### Determination of the biaxial strain in the (0001) plane required for a target minimum optical phonon frequency in W2Mo (CdI2 type)

Calculations at the PET-MAD-S 1.6 level with UPET were used to find the biaxial strain in the (0001) plane for which the minimum optical phonon frequency of W2Mo (CdI2 type) equals 165.14 cm⁻¹ to within 0.60 cm⁻¹. The search is limited to the values -1.5, -0.75, 0, +0.75 and +1.5 %, at which calculations can be performed.

A first run at 0 % gave 159.26 cm⁻¹. The first result is below the target, so a second point at +1.5 % was calculated to find the direction of change. A value of 153.65 cm⁻¹ was obtained. A straight line through the last two runs reaches the target at about −1.57 %. The nearest available setting, −1.5 %, gave 165.20 cm⁻¹. With this value, the target is reproduced within the tolerance, and the search was terminated.